# Searching crystals that contain tantalum for a target density

Which of 10 crystals that contain tantalum has a density of 6.458 g/cm³, to within 0.300 g/cm³? The density is calculated for one candidate at a time, with r2SCAN in the unnamed plane-wave code.

The mean atomic mass needs no calculation, as it is known for all candidates. It is shown in the table below.

| candidate | mean atomic mass (u) |
|---|---|
| TiTa3 (Fm-3m) | 147.68 |
| TaNbSi2 (P-6m2) | 82.51 |
| TaNbV2O10 (Pm) | 38.27 |
| Ta2AlC (P6_3/mmc) | 100.22 |
| HfTa3O8 (Pmmm) | 70.78 |
| NaTaO3 (R-3) | 50.39 |
| TaMo5 (P4/mmm) | 110.12 |
| HfTaN2 (P6_3/mmc) | 96.86 |
| Hf2TaC2N (P3m1) | 95.99 |
| Rb2KTaNb2O9 (P3m1) | 48.05 |

In earlier results for crystals that contain tantalum, crystals with a higher mean atomic mass have usually had a higher density. The search makes use of this trend. Our first candidate, Ta2AlC, gives 11.666 g/cm³. Since the value is too high, we try NaTaO3, whose mean atomic mass is lower at 50.39 u. The result is 6.525 g/cm³. That matches the target of 6.458 g/cm³ within the tolerance, and the search is complete after two runs.